Search over 10 crystals that contain calcium for an effective electron mass of 0.19 mₑ, within 0.03 mₑ. One PBE calculation per candidate, run in VASP.

Known band gaps of the candidates, from earlier calculations:

```
candidate,structure,band gap (eV)
NaCa2LaTi4O12,P-42m,1.9
BaCaMg2O4,P4/mmm,0.4
CaZnCd2O4,P1,0.7
BaCaF4,R-3m,6.3
K2CaZrO4,F-43m,1.5
BaCaSn2O6,P4mm,0.7
Ba2CaMoO6,Fm-3m,2.1
Ba3CaCl8,Pm-3m,4.8
CaMg2Bi2,P-3m1,0.4
SrCaZrHfO6,I-4,4.0
```

Earlier results for crystals that contain calcium show that those with a larger band gap mostly have a larger effective electron mass. This guides the choice of the next candidate.

1. The search starts at Ba2CaMoO6, which gives an effective electron mass of 0.88 mₑ.
2. To bring the value down, CaMg2Bi2 is chosen for its smaller band gap (0.4 eV). Result: 0.03 mₑ.
3. Too low, so a crystal with a larger band gap is next: K2CaZrO4 (band gap 1.5 eV). It gives 0.53 mₑ.
4. Above target. Next is CaZnCd2O4, with a smaller band gap of 0.7 eV: 0.18 mₑ.

The result is close enough to 0.19 mₑ, and the search ends with this crystal.